Search over share of As replaced by P for K5AuAs2 (P6_3/mmc). Target density: 3.088 g/cm³ within 0.020 g/cm³. Each run is a PET-OMAD-S calculation in UPET 0.3.1. The available settings are 0, 25, 50, 75 and 100 %. No others can be run.

Starting point: 100 %. Result: 2.981 g/cm³. Run one was at an extreme setting. The value was below the target. Only one direction is left to search. 50 % was tried next. Result: 3.173 g/cm³. Drawing a straight line through the two latest runs points to about 72 %. So the next run is at 75 %, which gives 3.079 g/cm³. The target was 3.088 g/cm³. This result is within the tolerance. No further runs are needed.